Calculations with PBEsol in VASP 6.6.1 were made, one candidate at a time, to find which of 9 films with (010) faces that contain sulfur reached a minimum direct gap of 2.534 eV, within 0.060 eV. For each candidate, the mean nearest-neighbour distance from earlier calculations is collected in the table below.

```
candidate         crystal structure    film  mean nearest-neighbour distance (Å)
TlBS3(010)                   P2_1/c  11.8 Å                               2.1452
Na2SO4(010)                    Fddd   9.8 Å                               1.7240
Zn5SeS4(010)                     Cm   5.7 Å                               2.2813
Cd2SeS(010)                  Pmc2_1   7.3 Å                               2.5378
Sb4Te3S3(010)                    Cm   8.2 Å                               2.5724
PbSO3(010)                   P2_1/m   8.0 Å                               1.7341
Li2ScBiS4(010)                 C2/m   3.8 Å                               2.4011
MgZn2CdS4(010)                   Cm   7.8 Å                               2.3163
Bi2Sb2Te3S3(010)                 Cm   4.1 Å                               2.5817
```

Among films with (010) faces that contain sulfur, earlier results had shown that a larger mean nearest-neighbour distance was mostly accompanied by a smaller minimum direct gap. I used this to choose the next candidate.

1. The first candidate was Na2SO4(010), whose minimum direct gap came out as 4.489 eV.
2. The value exceeded the target, and MgZn2CdS4(010), whose mean nearest-neighbour distance of 2.3163 Å was larger, was calculated next. It gave 2.515 eV.

This was the crystal that had been sought, and the search ended there.